### Finding the biaxial strain in the (010) plane that gives Si3Ge3N8 (C2) a chosen density

The aim is to find the biaxial strain in the (010) plane that brings the density of Si3Ge3N8 (C2) to 4.536 g/cm³ within 0.007 g/cm³. We calculate this with SevenNet-l3i5 in SevenNet 0.13.0. We compute this quantity only at -1, 0, +1 and +2 %.

At 0 %, the calculation yields 4.620 g/cm³. With the current value too high, we turn to +2 %, because stretching a crystal usually lowers its density. This run yields 4.534 g/cm³. The result meets the tolerance, and no further runs are needed.